Among 10 crystals that contain tin, which has an effective hole mass of 0.757 mₑ? We accept a deviation of 0.030 mₑ. The effective hole mass comes from LDA (VWN) calculations in FLEUR, one candidate at a time. The geometries come from an earlier relaxation with rev-vdW-DF2.

The band gap of every candidate is known from earlier calculations. The table lists them.

| candidate | band gap (eV) |
|---|---|
| ZrSnS4 (P-3m1) | 0.687 |
| Sn4SeS3 (Pm) | 0.621 |
| ZnSnO2 (P2_1/m) | 1.104 |
| MgSnS2 (P4mm) | 0.593 |
| HfSnS4 (P-3m1) | 0.778 |
| Ge3SnSe4 (Pm) | 0.536 |
| SnPbI4 (R-3m) | 1.778 |
| GeSnS2 (Pmn2_1) | 0.689 |
| GeSnO2 (P4/nmm) | 0.869 |
| GeSnTeS (R3m) | 0.329 |

Among crystals that contain tin, those with a larger band gap mostly have a larger effective hole mass, according to earlier results. The search follows this.

The first calculation, for GeSnTeS, gives an effective hole mass of 0.164 mₑ. This lies below the target. We move to a larger band gap and pick ZnSnO2 (1.104 eV). It gives 1.278 mₑ. A straight line through the last two results puts the target at a band gap of about 0.742 eV. The closest remaining candidate is HfSnS4, at 0.778 eV. It gives 0.770 mₑ. So this crystal is the one. The search took three runs.